The aim here is to find, among 11 crystals of space group Pmm2, one with a density of 11.7 g/cm³ to within 0.3 g/cm³. Each candidate gets its own SevenNet-0 calculation in SevenNet 0.13.0, one after the other. Each candidate's mean atomic mass is known in advance, and the list is below.

```json
[
  {"candidate": "CaTi2PbO6", "mean atomic mass (u)": 43.90},
  {"candidate": "AgAuPt2", "mean atomic mass (u)": 173.75},
  {"candidate": "Ca2LaNbO6", "mean atomic mass (u)": 40.80},
  {"candidate": "KLaTi2O6", "mean atomic mass (u)": 36.97},
  {"candidate": "Mg2ScTaO6", "mean atomic mass (u)": 37.05},
  {"candidate": "Al3BAs2P2", "mean atomic mass (u)": 37.94},
  {"candidate": "Zr2InAuO6", "mean atomic mass (u)": 59.02},
  {"candidate": "CaZr2PbO6", "mean atomic mass (u)": 52.57},
  {"candidate": "CaHf2PbO6", "mean atomic mass (u)": 70.03},
  {"candidate": "Al2InBSbP3", "mean atomic mass (u)": 49.28},
  {"candidate": "HfMoN2", "mean atomic mass (u)": 75.61}
]
```

We lean on earlier results for crystals of space group Pmm2, in which a higher mean atomic mass mostly goes together with a higher density. Starting with AgAuPt2, we get a density of 17.3 g/cm³. The value is too high, so we went for CaHf2PbO6, which has a lower mean atomic mass of 70.03 u. It gives 8.1 g/cm³. The result is below the target, so the next pick has a higher mean atomic mass. That is HfMoN2, with 75.61 u, and it gives 11.5 g/cm³. So this is the crystal we were looking for, and the search ends after three runs.